The question is which of 10 crystals that contain scandium has a band gap of 1.063 eV, within 0.040 eV. I calculate the band gap with rVV10 in Quantum ESPRESSO 7.5, one candidate at a time. For each candidate, the mean nearest-neighbour distance is known from earlier calculations:

| candidate | structure | mean nearest-neighbour distance (Å) |
|---|---|---|
| Sc2TiPbO6 | R32 | 1.9902 |
| ScSn2SbSe5 | P3m1 | 2.8582 |
| Sc2Ge2S5 | P-3m1 | 2.6286 |
| Sc2CuAgS4 | I-4 | 2.4069 |
| Sc2Ge2Se2S3 | P3m1 | 2.6757 |
| Sc2Ge2SeS4 | P3m1 | 2.6606 |
| ScGaGe2Te5 | P3m1 | 2.8715 |
| ScGeSnSbTe5 | P3m1 | 3.0089 |
| ScCuS2 | I-42d | 2.3802 |
| Sc2Ge2Se3S2 | P-3m1 | 2.7145 |

Earlier results for crystals that contain scandium show that those with a larger mean nearest-neighbour distance mostly have a smaller band gap. This relation guides the choice among the candidates.

The first calculation, for Sc2TiPbO6, gives a band gap of 1.413 eV. That is too high, so the next candidate should have a larger mean nearest-neighbour distance. I chose ScCuS2, whose mean nearest-neighbour distance is 2.3802 Å. It gives 1.107 eV. Linear estimate from the last two results: a mean nearest-neighbour distance of about 2.4363 Å. Nearest remaining candidate: Sc2CuAgS4, with 2.4069 Å. Result: 1.319 eV. The result for Sc2CuAgS4 moved away from the target, against the rule of thumb, so mean nearest-neighbour distance is not the only factor. I continue the search. Since the result is above the target, I picked a crystal with a larger mean nearest-neighbour distance: Sc2Ge2S5, at 2.6286 Å. It gives 1.075 eV. This is the crystal I was looking for, so the search ends here.